Finding the strain along [010] under uniaxial stress that gives SnS (Cmcm) a chosen refractive index at 589 nm

The aim is to find the strain along [010] under uniaxial stress at which SnS (Cmcm) has a refractive index at 589 nm of 5.18, within 0.01. The runs were made with r2SCAN+rVV10 in VASP 6.6.1. Calculations can be run only at the settings -1.6, -0.8, 0, +0.8 and +1.6 %, so the answer has to be taken from among these values.

A first run is made at +1.6 %. It gives 5.03. The search began at the edge of the available settings, where the result came out too low. This leaves one direction open, and the run with 0 % gives 5.12. A linear estimate from the last two results places the target near -1.07 %, so the next run is at -0.8 %, the closest setting. It gives 5.14. Following a straight line through the last two runs, the target lies near -2.40 %. The next run uses -1.6 %, the nearest setting, and gives 5.17. The result lies within the tolerance, and the search stops here.